## Crystals that contain gallium: crystal with a given longitudinal speed of sound

Question: which of the 13 crystals that contain gallium has a longitudinal speed of sound of 6.2 km/s, within 0.1 km/s? The longitudinal speed of sound is calculated with MACE-MPA-0 in MACE 0.3.16, one candidate at a time. Earlier calculations give the following values of volume per atom for the candidates.

```
candidate	structure	volume per atom (Å³)
ScAl2GaO6	R3	9.8
GdAlGa2O6	R3	10.7
AlGaSbP	Pm	24.8
RbGaTe2	P6_3/mmc	32.8
AlGaPN	Pmn2_1	15.6
Ga3InP4	Cm	22.4
Cs2GaAuI6	P4/mmm	41.6
GaIn2BiSb2	Imm2	34.9
AlGa2SbAs2	I-4m2	25.4
La2Ga8Co	P4/mmm	20.2
Ga7InAs3P5	Cm	22.6
LiGa2Ag	P2/m	16.5
AlGaIn6P8	Pm	25.2
```

Trend for crystals that contain gallium from earlier results: larger volume per atom, mostly lower longitudinal speed of sound. The candidates are chosen accordingly.

Starting with LiGa2Ag, the longitudinal speed of sound comes out as 3.4 km/s. Too low, so a crystal with a smaller volume per atom is next: ScAl2GaO6, with volume per atom 9.8 Å³. It gives 8.6 km/s. Linear estimate from the last two results: volume per atom about 12.9 Å³. Closest remaining candidate: GdAlGa2O6, at 10.7 Å³. Result: 6.3 km/s. The target is 6.2 km/s, and this crystal meets it. Total: three runs.